Exercise: the lattice parameter c of Rb5ICl4 (P4/mmm) as a function of the pressure

For Rb5ICl4 (P4/mmm), we look for the pressure at which the lattice parameter c comes to 4.1342 Å, allowing a deviation of 0.0040 Å. Each run uses MACE-MPA-0 in MACE. Calculations are available only at the following settings: 0, 0.5, 1 and 1.5 GPa.

The first run, at 1.5 GPa, gives 4.1091 Å.
Physics tells us that pressure usually shortens the lattice parameters. With the current value too low, the search moves to 1 GPa, which gives 4.1338 Å.
With this result inside the tolerance, the search ends after two runs.